The search seeks, among 8 crystals with the rock-salt structure, one with a lattice parameter a of 4.3395 Å to within 0.0700 Å, calculating each candidate in turn with RPBE+D4 in VASP 6.6.1.

Each candidate's mean atomic mass, known in advance, is given below.

```
candidate  mean atomic mass (u)
BiTe                     168.29
CdO                       64.20
TiC                       29.94
WGe                      128.24
CdSe                      95.69
KI                        83.00
CdS                       72.23
HfC                       95.25
```

Candidates are selected according to a trend among crystals with the rock-salt structure: earlier results show that a higher mean atomic mass mostly goes with a larger lattice parameter a.

For KI, the first candidate, the lattice parameter a comes out as 7.1856 Å. The value is too high. TiC is calculated next, because its mean atomic mass of 29.94 u is lower. The result is 4.2977 Å. This crystal meets the criterion, and the search concludes after two runs.